### Search of crystals of space group I-42d by elastic constant C44

Among 10 crystals of space group I-42d, which one has an elastic constant C44 of 18.19 GPa, within 1.00 GPa? Calculations with LDA in SIESTA 5.4.2 check one candidate at a time. Each candidate has a known formation energy from earlier calculations. See the table.

| candidate | formation energy (eV/atom) |
|---|---|
| ZnGeAs2 | -0.070 |
| ZnSnAs2 | -0.094 |
| MgSiAs2 | -0.308 |
| InAgSe2 | -0.329 |
| TlCuTe2 | 0.024 |
| AlAuTe2 | -0.128 |
| AlAgTe2 | -0.238 |
| GaAgTe2 | -0.136 |
| MgCdTe2 | -0.554 |
| NaAlTe2 | -0.668 |

Earlier results for crystals of space group I-42d show that a higher formation energy mostly goes with a higher elastic constant C44. We use this to choose. NaAlTe2 is calculated first. Its elastic constant C44 is 11.07 GPa. That is too low. So a crystal with a higher formation energy is next: MgCdTe2, with -0.554 eV/atom. It gives 18.12 GPa. This crystal fits. The search stops here.